**Reaching a target volume per atom in InCuI4 (C2/m) by adjusting the pressure**

The target is a volume per atom of 30.3 Å³ for InCuI4 (C2/m), with a tolerance of 0.3 Å³. Runs with rev-vdW-DF2 in Quantum ESPRESSO 7.5 are made at different values of the pressure until it is met. No settings other than 0, 2, 4 and 8 GPa can be run.

The first setting tried is 4 GPa. It gives 29.3 Å³.

So far the value is too low. The relevant fact is that pressure lowers the volume per atom. Accordingly, 2 GPa is tried next. Its result is 30.9 Å³.

Between 2 GPa and 4 GPa there is no further setting to try. The target of 30.3 Å³ lies between their results, yet both miss the tolerance. The nearer result, 30.9 Å³, belongs to 2 GPa. A linear estimate puts the crossing at about 2.7 GPa.